The question is at which share of In replaced by Al the longitudinal speed of sound of GaIn3P4 (Pm) reaches 7.505 km/s, within 0.100 km/s, and r2SCAN calculations in the unnamed plane-wave code are used to find it. Runs are only possible at 0, 33.3, 66.7 and 100 %, so the answer has to come from one of those settings.

At 66.7 %, the first result is 6.463 km/s. The value is below the target. With only one run there is no way to know which direction helps, so a second calculation at 33.3 % follows and yields 5.732 km/s. The change went the wrong way, so the next run is at 100 %, on the other side. That yields 7.550 km/s. That is within the tolerance of the target, so the search stops here.